The question now is at which biaxial strain in the (001) plane the strain normal to the plane of Be2Cd3Se4S (I-4m2) reaches 1.5 %, to within 0.3 %. I answer it with r2SCAN calculations in VASP. For this question I work with the settings -3, -1.5, +1.5 and +3 % only, because those are the ones at which a run can be done.

I begin at +3 %, which gives -3.3 %.

The value so far is too low. Since a crystal that is stretched in a plane usually gets thinner across it, I move to -1.5 %, which gives 1.6 %.

The result lies within the tolerance of the target, so I am done after two runs.